For CoSn (P6/mmm) we ask which pressure gives a lattice parameter a of 5.119 Å within 0.009 Å. The answer comes from a series of PBEsol calculations carried out in SIESTA. The available settings are 0, 5, 10 and 20 GPa, and no others can be used for a run.

Our first calculation is at 0 GPa. It gives 5.220 Å. So far the result is too high. We know that pressure usually shortens the lattice parameters, and this tells us which side to move to. The next setting is 5 GPa, and it gives 5.166 Å.

Drawing a straight line through the last two points, we expect the target at about 9.4 GPa. At 10 GPa, the nearest setting we can use, the result is 5.116 Å. With this, we are within the tolerance of the target, and no further runs are needed.